**A target band gap among crystals of space group R-3**

Among 11 crystals of space group R-3, which one has a band gap of 3.153 eV, within 0.100 eV? We calculate the band gap one candidate at a time with LDA in FLEUR. Before any of this, the structures had been relaxed with a different method, PBE. The table below gives the mean atomic mass, which we already have for each candidate.

```
candidate	mean atomic mass (u)
La2TiZnO6	48.71
Na2TaNbO6	41.58
AlGaSe3	66.72
Sc3GaO6	30.06
La2MgTiO6	44.60
TaNbAg2O6	58.56
Li2NbBiO6	41.18
Sn	118.71
TaNbH2O6	37.19
AlGaBi2O6	61.07
AgNbO3	49.75
```

What guides the choice is a trend in earlier results for crystals of space group R-3: where the mean atomic mass is higher, the band gap is mostly smaller.

1. Our first pick is Sc3GaO6. It comes out at 4.063 eV.
2. The value lies above the target. A crystal with a higher mean atomic mass should help, so La2TiZnO6 (48.71 u) is next, giving 3.042 eV.
3. A straight line through the last two results puts the target at a mean atomic mass of about 46.68 u. Among the candidates left, La2MgTiO6 comes nearest with 44.60 u, and it gives 3.137 eV.

So this is the crystal we were looking for.